Among 11 crystals of four elements, which one reaches an effective hole mass of 0.23 mₑ, within 0.03 mₑ? Calculations with r2SCAN+D3(BJ) in VASP go through them one at a time. Earlier calculations already give the minimum direct gap of each candidate:

<table>
<tr><th>candidate</th><th>minimum direct gap (eV)</th></tr>
<tr><td>TeH4CN2 (P2_12_12)</td><td>2.34</td></tr>
<tr><td>BiSbTe2Se (C2)</td><td>0.75</td></tr>
<tr><td>Ga8Te2Se3S3 (Cm)</td><td>1.30</td></tr>
<tr><td>Bi3SbTe3Se3 (Cm)</td><td>0.40</td></tr>
<tr><td>Na2CdCl2F2 (P4/mmm)</td><td>4.63</td></tr>
<tr><td>ZrTiSe2S2 (P3m1)</td><td>0.46</td></tr>
<tr><td>ZrHf2Se2S4 (C2/m)</td><td>1.18</td></tr>
<tr><td>Mo4TeSe4S3 (Cm)</td><td>1.14</td></tr>
<tr><td>WMo3Se2S6 (Imm2)</td><td>1.19</td></tr>
<tr><td>Bi2As4Te8Se (Cm)</td><td>0.50</td></tr>
<tr><td>Mg3PbSe2S2 (Cmmm)</td><td>2.55</td></tr>
</table>

In earlier results for crystals of four elements, a larger effective hole mass mostly came with a larger minimum direct gap, so the minimum direct gap serves as a guide.

1. We start with Na2CdCl2F2. Its effective hole mass comes out at 1.14 mₑ.
2. That is too high, so a crystal with a smaller minimum direct gap is next: Ga8Te2Se3S3, whose minimum direct gap is 1.30 eV. It gives 0.39 mₑ.
3. A linear estimate from the last two results points to a minimum direct gap of about 0.59 eV. The closest remaining candidate is Bi2As4Te8Se (0.50 eV), which gives 0.21 mₑ.

This is the crystal we were looking for, found after three runs.